Target: a volume per atom of 13.423 Å³ for LaScO3 (P3m1), within 0.020 Å³. Setting: pressure. Method: r2SCAN in VASP 6.6.1. The available settings are limited to 0, 1.5, 3 and 4.5 GPa.

Run one is at 1.5 GPa and comes out at 13.717 Å³. The value so far is too high. Since pressure lowers the volume per atom, the next run uses 3 GPa, which gives 13.563 Å³. A straight line through the last two runs reaches the target at about 4.4 GPa. The nearest available setting is 4.5 GPa, which gives 13.420 Å³. That falls within tolerance, which finishes the search in three runs.

For reference, the runs described so far are collected below in the order in which they were made.

| pressure (GPa) | volume per atom (Å³) |
|---|---|
| 1.5 | 13.717 |
| 3 | 13.563 |
| 4.5 | 13.420 |